Task: among 13 crystals of three elements, find one with a maximum zone-centre phonon frequency without LO shift of 383.6 cm⁻¹, within 30.0 cm⁻¹. Each candidate is calculated in turn with PBEsol in VASP 6.6.1.

Earlier calculations give the bulk modulus of each candidate. The table lists them.

| candidate | bulk modulus (GPa) |
|---|---|
| LiInGe (half-Heusler) | 48.43 |
| LiAlGe (half-Heusler) | 60.05 |
| ZrHf2C3 (I4/mmm) | 248.58 |
| Zn5Te2Se3 (Imm2) | 58.32 |
| Si4SnC5 (R3m) | 197.75 |
| MgSiO3 (R-3) | 202.22 |
| SrHfS3 (cubic perovskite) | 83.43 |
| TaVB4 (Pmma) | 306.42 |
| TiTaW2 (P4/mmm) | 234.50 |
| Zn2SiO4 (Pbam) | 185.72 |
| TaSiGe (P4/nmm) | 171.68 |
| Cd3SnS4 (P4/mmm) | 76.31 |
| WMoN2 (P-3m1) | 396.67 |

Among crystals of three elements, earlier results link bulk modulus and maximum zone-centre phonon frequency without LO shift. A higher bulk modulus mostly means a higher maximum zone-centre phonon frequency without LO shift. We pick candidates on that basis.

1. First candidate: Si4SnC5. Result: 920.4 cm⁻¹.
2. The value is too high. A lower bulk modulus should help, so we try LiInGe (48.43 GPa). It gives 258.4 cm⁻¹.
3. The last two results give a straight line. The target lies at a bulk modulus of about 76.67 GPa. Of the candidates left, Cd3SnS4 is closest (76.31 GPa). It gives 257.3 cm⁻¹.
4. The rule of thumb did not hold for Cd3SnS4. Its result moved away from the target. The bulk modulus is not all that counts. The search goes on. We need a higher result, so we take TaSiGe, with a higher bulk modulus of 171.68 GPa. The calculation gives 444.7 cm⁻¹.
5. This is too high, so we need a lower bulk modulus. SrHfS3 has 83.43 GPa. Its result is 362.9 cm⁻¹.

The result meets 383.6 cm⁻¹. This is the crystal we sought, found after five runs.